The aim was a mean nearest-neighbour distance of 2.100 Å for WN (WC type), with a tolerance of 0.003 Å, reached by varying the thickness of a film with (11-20) faces. All runs were done in MACE 0.3.16 at the MACE-MPA-0 level. Runs were available for 5.7, 7.2, 8.6 and 10 Å, and only for these.

At 7.2 Å, the starting point, the result was 2.090 Å. Since the result was too low and a single run gave no direction, a second run followed at 10 Å. The result was 2.111 Å. With the target between the values at 7.2 Å and 10 Å, the setting 8.6 Å was chosen from between them. It gave 2.099 Å. Since this met the target within the tolerance, the search was complete after three runs.